The volume per atom at which the band gap of BAs (zinc blende) reaches 1.18 eV, within 0.01 eV, is determined from revPBE+D3(BJ) calculations performed with the unnamed plane-wave code. Runs could be performed at 12.799, 13.354, 13.626 and 13.865 Å³ only.

The search is started at 12.799 Å³, where 1.15 eV is obtained. The value from the first run at an extreme setting was found to be too low, which left settings on one side only. 13.626 Å³ was taken next and gave 1.21 eV.

Linear estimation based on the last two runs gives a setting of about 13.21 Å³. The run at 13.354 Å³, the closest available, results in 1.18 eV. The result falls within the tolerance, and the search was terminated at this point.

A complete list of the runs, in order of execution, is provided in the following table.

\begin{tabular}{lr}
\hline
volume per atom (Å³) & band gap (eV) \\
\hline
12.799 & 1.15 \\
13.626 & 1.21 \\
13.354 & 1.18 \\
\hline
\end{tabular}